Target: a lattice thermal conductivity at 300 K of 95.26 W/(m K), within 1.00 W/(m K). Candidates: 13 crystals of space group I-4. Method: PBEsol in the unnamed plane-wave code, one candidate per run. The table lists the transverse speed of sound of each candidate, taken from earlier calculations.

```
candidate	transverse speed of sound (km/s)
Zn2SiGeSb4	2.4
ZnCu2GeSe4	2.3
Al4GaP5	4.2
Al4GaAs5	3.2
Tl2CuAgTe4	1.4
HfGe2SnO8	3.1
ZnAg2GeTe4	1.7
ZrHfGe2O8	3.6
ZnAu2GeTe4	1.6
GaCuHg2Se4	1.7
GaCuHg2S4	1.9
Al4GaN5	5.5
Zn2GeSnAs4	2.5
```

The choice follows a trend from earlier results for crystals of space group I-4: where the transverse speed of sound is higher, the lattice thermal conductivity at 300 K is mostly higher.

For ZnAg2GeTe4, the first candidate, the lattice thermal conductivity at 300 K is 2.07 W/(m K). Below the target, the search moves to a higher transverse speed of sound and takes Al4GaP5 (4.2 km/s). This gives 35.63 W/(m K). Since the value is too low, we try Al4GaN5. Its transverse speed of sound of 5.5 km/s is higher. The result is 94.67 W/(m K). This crystal is the one sought, and the search stops.